Finding the share of Al replaced by Ga that gives Al4PN3 (Pm) a chosen formation energy

We want to know at which share of Al replaced by Ga the formation energy of Al4PN3 (Pm) reaches -0.33 eV/atom, within 0.04 eV/atom. We answer this with SevenNet-l3i5 calculations in SevenNet. Runs are available at 0, 25, 50, 75 and 100 % and at no other settings.

The search opens with a run at 25 %, which gives -0.83 eV/atom. That is below the target. To learn which way to go we need a second point, and at 50 % the result is -0.63 eV/atom. The last step did not go far enough, although its direction was right. A run further along, at 75 %, yields -0.43 eV/atom. The change was in the right direction but too small. Going further, to 100 %, gives -0.25 eV/atom. The search ends without a match. The target of -0.33 eV/atom falls between the results of 75 % and 100 %, which are adjacent among the available settings, yet neither comes within the tolerance. Of the two, 100 % is closer, at -0.25 eV/atom, and linear interpolation puts the target near 89 %.